For CuAgO (Cmme), the strain along [001] under uniaxial stress is varied until the calculated volume per atom equals 15.77 Å³ within 0.01 Å³. All runs use PBE in Quantum ESPRESSO. Calculations are available only at the settings 0, +1.2, +2.4 and +3.6 %.

Starting at 0 %, the calculation produces 15.73 Å³. The value so far is too low. Since stretching a crystal usually gives it more volume, the next run used +1.2 %, which gave 15.78 Å³. That result is within the tolerance, and the search is complete after two runs.